The target was a volume per atom of 21.99 Å³, with a tolerance of 0.70 Å³, and the candidates were 11 crystals that contain sulfur. Each run used r2SCAN+D4 in the unnamed code and covered a single candidate. We already had the mean atomic mass for all candidates, as shown in the table.

```
candidate   structure  mean atomic mass (u)
Zn3CdS4         P-43m                 54.60
Bi2TeSeS          R3m                131.32
ZnS            P6_3mc                 48.72
Bi2SBr2O        P-4m2                104.30
Ga2Au2Se3S       P3m1                100.29
H8C13S           P2/c                  8.92
Zn5SeS4           R3m                 53.41
Zn2AlAgSO3         Cm                 43.21
Mg2Cd3S5        I-4m2                 54.61
In2TeS            R3m                 97.32
Cd4SeS3         P-43m                 78.10
```

The choice was guided by earlier results for crystals that contain sulfur: among them, a higher mean atomic mass mostly came with a larger volume per atom.

We began with ZnS and obtained 19.35 Å³. The value lay below the target, so the search moved to a higher mean atomic mass. For Zn3CdS4, with 54.60 u, the calculation gave 20.69 Å³. The last value fell short of the target, so Mg2Cd3S5, with its higher mean atomic mass of 54.61 u, was calculated next, giving 23.99 Å³. After three runs, the search was stopped. The results gathered and the guiding rule placed the mean atomic mass of the wanted crystal between 54.60 u and 54.61 u, but no remaining candidate had a value there. Of the crystals computed, Zn3CdS4 came closest, with 20.69 Å³.